Sn (diamond): ionisation energy against thickness of a hydrogen-capped film with (001) faces

For Sn (diamond), the ionisation energy is to be brought to 5.47 eV within 0.03 eV by choosing the thickness of a hydrogen-capped film with (001) faces. Runs use PBE in GPAW. Runs are possible only at 5, 6.6, 8.3 and 10 Å.

The search begins at 6.6 Å, which gives 5.08 eV.

The value is below the target. With only one run the direction is unclear, so 8.3 Å is tried next, giving 5.05 eV.

The step took the value further off. On the other side, at 5 Å, the result is 5.46 eV.

The result is within the tolerance. The search is complete after three runs.